## The share of Ca replaced by Cd needed for a given effective electron mass of RbCaCl3 (cubic perovskite)

The aim is to find the share of Ca replaced by Cd that brings the effective electron mass of RbCaCl3 (cubic perovskite) to 0.26 mₑ, to within 0.02 mₑ. Each run is a calculation with RPBE in SIESTA 5.4.2. Structural relaxation was done beforehand with LDA, a different method from that of the calculations themselves. Calculations are available only at 0, 25, 50, 75 and 100 %.

Starting at 25 %, the result is 0.55 mₑ.

As the value exceeds the target and the direction is not yet known, the next run is at 0 %. It gives 0.61 mₑ.

Since the value moved away from the target, a run on the other side is made at 50 %. It yields 0.45 mₑ.

The direction was right, but the step was too short. A run at 100 %, further along, gives 0.26 mₑ.

This meets the target of 0.26 mₑ within the tolerance, which ends the search.